## Search among crystals of three elements for a wanted minimum direct gap

Among 13 crystals of three elements, one with a minimum direct gap of 4.43 eV to within 0.20 eV was sought. Candidates were calculated one at a time with AK13 in VASP 6.6.1. The geometries used here come from an earlier relaxation with r2SCAN.

Each candidate's mean atomic mass, known before the search, is shown below.

| candidate | mean atomic mass (u) |
|---|---|
| ZnSnO3 (R3c) | 46 |
| Ca2MgO3 (P-3m1) | 25 |
| Ca2ZnO3 (P-3m1) | 32 |
| CsBe4P3 (P4/mmm) | 33 |
| NbRuSb (half-Heusler) | 105 |
| NbRuP (half-Heusler) | 75 |
| BaTiO3 (P4mm) | 47 |
| Sc2InN3 (P-3m1) | 41 |
| NbCu3Se4 (I-42m) | 75 |
| CsCd4P3 (P4/mmm) | 84 |
| BaSnO3 (R-3) | 61 |
| NbCu3S4 (I-42m) | 51 |
| AlGa3P4 (P3m1) | 45 |

In earlier results for crystals of three elements, a higher mean atomic mass usually came with a smaller minimum direct gap. Candidates were selected with this in mind.

To begin, Ca2MgO3 is taken, giving a minimum direct gap of 5.84 eV.

Too high. A crystal with a higher mean atomic mass is chosen, AlGa3P4 (45 u), and gives 2.44 eV.

From a straight line through the two most recent results, the target corresponds to a mean atomic mass of roughly 33 u. The nearest remaining candidate, CsBe4P3 (33 u), gives 1.35 eV.

This step, to CsBe4P3, took the result away from the target despite the rule of thumb, and the mean atomic mass is therefore not all that matters. Since the value is below the target, the next choice is Ca2ZnO3, whose mean atomic mass is lower at 32 u. The result is 4.54 eV.

Because this result lies within the tolerance, this crystal is the one sought, identified after four runs.